PET-OMAD-S calculations in UPET locate the biaxial strain in the (001) plane that gives Zn2PdPt (Pmmm) a strain normal to the plane of -1.56 %, within 0.20 %. The setup permits calculations at -2, -1, +1 and +2 % and at no other settings.

The search begins at +1 %, which gives -0.86 %.

The current result is too high, and a crystal that is stretched in a plane usually gets thinner across it. The search therefore tries +2 % next and obtains -1.62 %.

That meets the target of -1.56 % within the tolerance, and the search stops.

Exactly -1.56 % falls at approximately +1.92 % when we interpolate between runs.